Goal: a Debye temperature of 257.72 K, within 10.00 K. Candidates: 12 crystals of space group P-4m2. Method: PET-OMat-S in UPET, one candidate per run. The table below gives the mean nearest-neighbour distance for each candidate. The values come from earlier calculations.

```
candidate    mean nearest-neighbour distance (Å)
Hg2TeSe                                   2.7755
In4SbAsP2                                 2.6496
Cd2TeSe                                   2.7491
HfSnS4                                    2.5118
InBAs2                                    2.2981
GaAlAs2                                   2.4841
Zn2TeSe                                   2.5547
Mn4GaCo2Si                                2.4489
InBSb2                                    2.4951
MnFeNi3Pd3                                2.5836
Mg2Co3Ni3C2                               2.0472
Si4GeC3                                   1.9704
```

Earlier results for crystals of space group P-4m2 help here. In these, the Debye temperature is mostly lower when the mean nearest-neighbour distance is larger.

The first candidate is Si4GeC3. Its Debye temperature comes out as 671.18 K. That is too high. So a crystal with a larger mean nearest-neighbour distance is next: Zn2TeSe, with 2.5547 Å. It gives 233.71 K. A straight line through the last two results puts the target at a mean nearest-neighbour distance of about 2.5226 Å. Of those left, HfSnS4 comes nearest, with 2.5118 Å. It gives 261.54 K. This crystal fits. The search stops here.